Mn3Ge (P6_3/mmc): the pressure required for a prescribed quasiparticle mass enhancement

To determine at which pressure the quasiparticle mass enhancement of Mn3Ge (P6_3/mmc) comes to 3.4 (within 0.1), we performed a series of PBEsol+DMFT calculations with w2dynamics. All calculations were carried out on structures that had been relaxed beforehand using PBEsol. DMFT describes the paramagnet at 600 K. Runs can be carried out only at 0, 4, 8, 12 and 16 GPa, with no intermediate settings.

The search starts at 0 GPa with a result of 3.6. With the first run placed at one end of the range of settings and its result too high, all remaining candidates lie on a single side. Among them, 8 GPa comes next, and it gives 3.1.

From a straight line through the last two points, the target should lie at roughly 3.2 GPa. The run at 4 GPa, the nearest setting available, yields 3.4. Since this is within the tolerance, the search is complete after three runs.